### Looking for a target Young's modulus among crystals of space group Imm2

Which of these 10 crystals of space group Imm2 reaches a Young's modulus of 43 GPa (within 9 GPa)? We check one candidate after another with PET-OMat-S calculations in UPET 0.3.1.

Earlier calculations give the mean nearest-neighbour distance for each candidate:

\begin{tabular}{lr}
\hline
candidate & mean nearest-neighbour distance (Å) \\
\hline
MoSi2C3 & 1.9110 \\
Hg5Te3Se2 & 2.7648 \\
ZrHf2TiVN5 & 2.1747 \\
Ti3MoCN & 2.0443 \\
BaAl2In2 & 2.9706 \\
Hf2MoCN2 & 2.2022 \\
NiIrRuSi6 & 2.3954 \\
MnZnCdS3 & 2.4229 \\
CoCuRu & 2.5350 \\
In5AsP3N & 2.4896 \\
\hline
\end{tabular}

Earlier results for crystals of space group Imm2 show that those with a larger mean nearest-neighbour distance mostly have a lower Young's modulus. We use that to pick the next candidate.

The first candidate is NiIrRuSi6, and its Young's modulus comes out as 109 GPa. Too high, so the next candidate should have a larger mean nearest-neighbour distance. We take CoCuRu (2.5350 Å) and get 217 GPa. CoCuRu does not follow the rule of thumb: its result moved away from the target. So the mean nearest-neighbour distance is not everything, and we continue. To bring the value down, we choose a crystal with a larger mean nearest-neighbour distance, namely BaAl2In2 (2.9706 Å). The result is 43 GPa. This is close enough to the target of 43 GPa, so the search ends with this crystal after three runs.